For Al4SbAs3 (Cm), the biaxial strain in the (010) plane is sought at which the minimum direct gap comes to 0.97 eV, within 0.01 eV. Each run is a calculation with PBEsol in CP2K. The structures used here are those obtained from a previous relaxation with PBE. The set of settings at which calculations were possible is limited to -0.5, 0, +0.5 and +1 %.

The first calculation, at 0 %, gives 0.91 eV. The result falls short of the target, but one run alone does not show which way to move. A second run at +1 % gives 0.77 eV. A straight line through the preceding two runs meets the target at approximately −0.43 %. Since −0.5 % is the nearest setting available, the calculation is made there, giving 0.97 eV. With this result inside the tolerance, the search is complete after three runs.